**Finding the biaxial strain in the (111) plane that gives ZnO (zinc blende) a chosen Poisson's ratio**

Task: find the biaxial strain in the (111) plane that gives ZnO (zinc blende) a Poisson's ratio of 0.401, within 0.001. The answer comes from PBEsol calculations done in Quantum ESPRESSO. The search is limited to the settings -3, -2, -1 and 0 %, since runs are possible there and nowhere else.

The search starts at -2 %. The result is 0.395. Too low so far. To learn the direction, a second run is made at -1 %, giving 0.387. A straight line through the last two points crosses the target at about -2.8 %. Of the available settings, -3 % is nearest. It gives 0.401. This is within the tolerance. The search is complete.